Films that contain antimony: a search by electron affinity

Which of 15 films that contain antimony has an electron affinity of 3.79 eV, within 0.03 eV? I calculate the electron affinity with PBEsol in Quantum ESPRESSO 7.5, one candidate at a time. Here is the band gap of each candidate, as known from previous calculations.

```
candidate	crystal structure	film	band gap (eV)
Al4GaSb4P(11-20)	R3m	4.3 Å	1.45
Ga3InSbAs3(010)	Cm	10.4 Å	0.62
Al3Ga3Sb2As3P(010)	Cm	6.1 Å	0.21
Al3Ga2Sb2As3(11-20)	R3m	8.3 Å	0.79
In2SbAs(010)	Cm	6.7 Å	0.22
InBSbN(11-20)	P3m1	3.6 Å	0.70
Ga4Sb2AsP(010)	Cm	10.3 Å	0.61
Al2Ga3Sb4As(010)	Cm	4.3 Å	1.23
Ga4SbAsN2(11-20)	–	7 Å, Sb at the surface	0.55
KSbO2(001)	C2/c	4.6 Å	2.26
AlIn4Sb3As2(010)	Cm	6.7 Å	0.20
In5SbP4(11-20)	R3m	8.5 Å	1.08
Ga2In2SbAs3(11-20)	R3m	8.5 Å	0.92
AlInSbP(11-20)	P3m1	6.4 Å	0.72
GaInSbN(11-20)	P3m1	7.8 Å	0.19
```

Among films that contain antimony, earlier results show that a larger band gap mostly comes with a smaller electron affinity. So I use the band gap to decide which candidate to try. I begin the search with Ga2In2SbAs3(11-20) and obtain 3.94 eV. The result is above the target. I therefore choose In5SbP4(11-20), with a larger band gap of 1.08 eV, and get 3.95 eV. Against the rule of thumb, In5SbP4(11-20) takes me further from the target. The band gap alone does not decide the result, and I go on. I need a lower value, so I go to a crystal with a larger band gap. For Al2Ga3Sb4As(010), with 1.23 eV, I get 3.80 eV. This is the crystal I was looking for, so the search ends after three runs.